Among 10 crystals of three elements, an effective hole mass of 2.007 mₑ, within 0.070 mₑ, is sought. Each candidate is calculated in turn with r2SCAN+D3(BJ) in VASP 6.6.1. Structures were relaxed beforehand with PBEsol. Earlier calculations provide the band gap listed below for each candidate.

```
candidate,structure,band gap (eV)
Li4SiO4,Cmcm,6.145
GaAlSb2,Pmc2_1,0.813
Li4GeO4,Cmcm,4.965
AlGa4Sb5,I-4,0.774
Al3AsP2,P3m1,1.678
RbPb2I5,I4/mcm,2.276
AlGa4As5,I-4,1.290
Li4SnO4,Cmcm,3.325
MgZnSe2,R3m,2.261
Al5As4P,R3m,1.735
```

Within crystals of three elements, earlier results show band gap and effective hole mass mostly rising together, a larger band gap with a larger effective hole mass. This guides the search.

1. For Li4SnO4, the first candidate, the effective hole mass is 1.644 mₑ.
2. The value falls short of the target, so the next candidate has a larger band gap. Li4GeO4, at 4.965 eV, gives 1.971 mₑ.

This is within the tolerance, and the search stops at this crystal after two runs.